**Matching a wanted mean nearest-neighbour distance among crystals that contain silver**

Our task is to find, among 12 crystals that contain silver, a crystal whose mean nearest-neighbour distance is 2.83 Å, within 0.04 Å. Each candidate is calculated in turn with CHGNet 0.3.0, using the chgnet package.

For every candidate the mean atomic mass is known beforehand, and we list it below.

```
candidate   structure  mean atomic mass (u)
AlAgTe2         I-42d                  97.5
AgPd           P4/mmm                 107.1
K2GaAgF6        Fm-3m                  37.0
AlNi2Ag         F-43m                  63.1
Al3Ag            C2/m                  47.2
Ag3Sn          I4/mmm                 110.6
Ba2CuAg3O4       C2/m                  72.6
AlAgO2       P6_3/mmc                  41.7
TiAg2MoO6      P4/mmm                  45.6
TaInAg2O5        P4mm                  65.7
BaAg5          P6/mmm                 112.8
Ag3Sb            Pmmn                 111.3
```

Earlier results for crystals that contain silver show that those with a higher mean atomic mass mostly have a larger mean nearest-neighbour distance. We use this to guide the choice.

1. Starting with Ag3Sn, we obtain 3.01 Å.
2. The value lies above the target. Moving to a lower mean atomic mass, we calculate AlAgTe2, whose mean atomic mass is 97.5 u, and get 2.69 Å.
3. Joining the last two results by a straight line, we expect the target at a mean atomic mass near 103.2 u. The closest remaining candidate is AgPd (107.1 u), which gives 2.86 Å.

This crystal meets the requirement, which completes the search.